## Which pressure gives FeF2 (rutile) the density we want?

The task is to find the pressure at which FeF2 (rutile) has a density of 4.7 g/cm³, within 0.1 g/cm³. I use PBE in VASP for the calculations. I can only run the calculations at 0, 5, 10 and 15 GPa, so the answer must be picked from these settings.

Starting at 10 GPa, I obtain 4.5 g/cm³.

The current result is too low. I use the fact that pressure raises the density to choose the side, and run 15 GPa. The result is 4.7 g/cm³. The result lies within the tolerance, so I am done after two runs.